At what biaxial strain in the (001) plane does the strain normal to the plane of Cu2AgAu (Pmm2) come to 1.1 %, within a tolerance of 0.1 %? Calculations with PBE in CP2K 2026.2 are used to find out. Calculations for this entry are available only at -1, -0.5, +0.5 and +1 %.

The opening run is made at +1 % and comes out at −1.0 %. The value so far is too low, and since a crystal that is stretched in a plane usually gets thinner across it, the next setting to try is +0.5 %, which gives −0.5 %. A linear estimate from the last two results puts the target near −1.10 %, so the next run is at −1 %, the closest setting available, and gives 1.1 %. The value is close enough to the target of 1.1 %, which ends the search after three runs.